### Finding the share of P replaced by As that gives InP (zinc blende) the volume per atom we want

At what share of P replaced by As does the volume per atom of InP (zinc blende) reach 25.7 Å³, to within 0.1 Å³? In this example we answer that question with r2SCAN calculations in GPAW. You cannot pick any setting you like, though. A run can be carried out at 0, 25, 50, 75 and 100 % only.

At 75 %, the first run comes out at 27.6 Å³. We are above the target, and we cannot tell from one result which way to go. A run at 50 % gives 27.0 Å³.

Since the last step did not go far enough, we carry on in the same direction to 0 % and obtain 25.7 Å³. This is near enough to 25.7 Å³, so we stop after three runs.